Runs with CHGNet 0.3.0 in the chgnet package determine at which biaxial strain in the (001) plane the in-plane stress of CoRu5Sn6 (C2/m) equals −2.29 GPa, within 0.20 GPa. Only the settings -2.4, -1.2, +1.2 and +2.4 % are available for runs.

At +2.4 %, the first calculation yields 2.38 GPa. Because more stretching needs more tensile stress, a result that is too high points to +1.2 % as the next setting. That run gives 1.25 GPa. A straight line through the two latest results meets the target near −2.6 %, so the next run uses −2.4 % and returns −2.35 GPa. This lies within the tolerance of the target, so the search ends here.